Searching films that contain silicon for a target work function

Target: work function of 4.67 eV ± 0.06 eV among 11 films that contain silicon. Candidates are calculated one by one with PBE in VASP.

The table lists the mean nearest-neighbour distance of each candidate, taken from earlier calculations.

| candidate | crystal structure | film | mean nearest-neighbour distance (Å) |
|---|---|---|---|
| TiPtSi2(100) | Pmn2_1 | 4.0 Å | 2.4632 |
| BaSi2(11-20) | CdI2 type | 8.2 Å | 2.7609 |
| IrSi(001) | Pnma | 9.5 Å | 2.3970 |
| Co2NiSi6(11-20) | P-3m1 | 5.7 Å | 2.3027 |
| TiPtSi(001) | Pnma | 14.8 Å | 2.4871 |
| NiSi2(111) | fluorite | 6.3 Å | 2.3276 |
| Ni2Si(100) | Pnma | 7.5 Å | 2.3119 |
| IrRuSi4(11-20) | R-3m | 6.0 Å | 2.4100 |
| ScNiSi(010) | Pnma | 8.0 Å | 2.4411 |
| W2MoSi6(001) | C222 | 6.6 Å | 2.5356 |
| Ti3AlSi2(100) | – | 10 Å, Al at the surface | 2.4906 |

Among films that contain silicon, a larger mean nearest-neighbour distance has mostly gone with a smaller work function in earlier results. The search uses this to pick candidates. Starting with Ti3AlSi2(100): 3.36 eV. To bring the value up, Co2NiSi6(11-20) is chosen for its smaller mean nearest-neighbour distance (2.3027 Å). Result: 4.81 eV. Drawing a straight line through the last two results gives about 2.3208 Å for the mean nearest-neighbour distance. Of those left, NiSi2(111) (2.3276 Å) is nearest: 4.56 eV. Below target. Next is Ni2Si(100), with a smaller mean nearest-neighbour distance of 2.3119 Å: 4.67 eV. The search ends with Ni2Si(100) at 4.67 eV. Target 4.67 eV, four runs in total.